Locating the biaxial strain in the (001) plane at which KNbO3 (cubic perovskite) reaches a target volume per atom

Calculations with AM05 in VASP determine the biaxial strain in the (001) plane at which KNbO3 (cubic perovskite) has a volume per atom of 12.86 Å³, to within 0.02 Å³. Runs are available only at 0, +0.75, +1.5 and +2.25 %.

The first run, at 0 %, gives 12.70 Å³. The result so far is too low, and stretching a crystal usually gives it more volume. This points to +1.5 %, which gives 13.01 Å³. A straight line through the last two runs reaches the target at about +0.77 %. The nearest available setting, +0.75 %, gives 12.86 Å³. This is within tolerance. The search ends.